This search looked for a crystal among 10 crystals of space group I4/mmm whose elastic constant C13 was 117.03 GPa to within 6.00 GPa. Each candidate was calculated separately with SevenNet-0 in SevenNet. For each candidate, formation energy was available from earlier calculations and is shown here.

```
candidate	formation energy (eV/atom)
NiCu2Ag	0.14
Ta2CuIr	-0.19
Mg6CdO7	-2.43
Sr2TiN2Cl2	-1.74
Ba4SrO5	-2.58
Cs2Sr2BrCl5	-2.33
La2CuS4	-1.57
Al2Mo	-0.35
Ag5Au4	-0.05
CoNi2Pd	0.09
```

Candidates were picked using a trend seen in earlier results for crystals of space group I4/mmm, where those with a higher formation energy mostly showed a higher elastic constant C13.

Starting with Ta2CuIr, the result was 192.75 GPa.

The value was too high. The search moved to a lower formation energy with La2CuS4 (-1.57 eV/atom), which gave 58.41 GPa.

To bring the value up toward the target, Al2Mo was taken next for its higher formation energy of -0.35 eV/atom. The result was 112.95 GPa.

The tolerance was met with this crystal, and the search ended.